## Search over share of Cd replaced by Mg for a target Young's modulus in CdO (rock salt)

Calculations with r2SCAN in VASP 6.6.1 were run to find the share of Cd replaced by Mg that brought the Young's modulus of CdO (rock salt) to 325 GPa within 9 GPa. The calculations could be set up at 0, 25, 50, 75 and 100 % and at no other settings.

The first run, at 0 %, gave 141 GPa. Since the first run was already at the limit of the range and gave too low a value, the remaining settings all lay in one direction. 50 % was selected next. Result: 195 GPa. The step had not gone far enough. Going on to 75 % gave 243 GPa. The last step went the right way but not far enough, so the next run was at 100 %. It gave 326 GPa. The result met the target of 325 GPa within the tolerance, so no further runs were made. For reference, interpolating between the runs gave about 99.7 % for exactly 325 GPa.